## Screening crystals of space group P3m1 for a target density of states near the Fermi level

Among 8 crystals of space group P3m1, we searched for one with a density of states near the Fermi level of 0.34 states/eV per atom, within 0.01 states/eV per atom, calculating one candidate at a time with VASP 6.6.1 at the HSE06+D3(BJ) level. The geometries were taken from earlier relaxations performed with r2SCAN+D3(BJ). The table below gives the known mean atomic mass for all candidates.

\begin{tabular}{lr}
\hline
candidate & mean atomic mass (u) \\
\hline
TaPt2Te3Se3 & 132.31 \\
Ta2MoSe4S2 & 93.09 \\
VPt2Te3Se3 & 117.87 \\
NbPt2Te3Se3 & 122.53 \\
Ta2WSe4S2 & 102.86 \\
Ta2SnSe4S2 & 95.62 \\
GeTeSe & 93.07 \\
TaPt2Se4S2 & 105.68 \\
\hline
\end{tabular}

The choice among the candidates is guided by earlier results for crystals of space group P3m1, in which a higher mean atomic mass mostly came with a lower density of states near the Fermi level. A first calculation for TaPt2Se4S2 gives 0.19 states/eV per atom. As the result is too low, GeTeSe was taken next because of its lower mean atomic mass, 93.07 u, and it gives 0.39 states/eV per atom. On a linear estimate, the target should be met at a mean atomic mass near 96.22 u. Ta2SnSe4S2, with a mean atomic mass of 95.62 u, is the nearest of the remaining crystals and gives 0.37 states/eV per atom. A linear estimate from the last two results places the target near a mean atomic mass of 99.45 u. The closest remaining candidate is Ta2WSe4S2, with 102.86 u. It gives 0.34 states/eV per atom. This crystal is therefore the one that was looked for, and the search ends after four runs.